The question was at which biaxial strain in the (0001) plane the volume per atom of GeBi2Sb2Te7 (P-3m1) reaches 31.71 Å³, to within 0.05 Å³. I've tried to answer it with rev-vdW-DF2 calculations in Quantum ESPRESSO. I should mention that I'm limited to -3.6, -2.4, -1.2 and 0 %, and runs at any other setting aren't possible.

I started at 0 %, which gave 32.41 Å³. So far the value had come out too high. As stretching a crystal usually gives it more volume, the sensible next step was -1.2 %, and that run gave 32.04 Å³. A linear estimate from the last two points puts the target at roughly -2.3 %, so the next run was at -2.4 %, the closest available setting, giving 31.69 Å³. That falls within the tolerance, so no further runs were needed.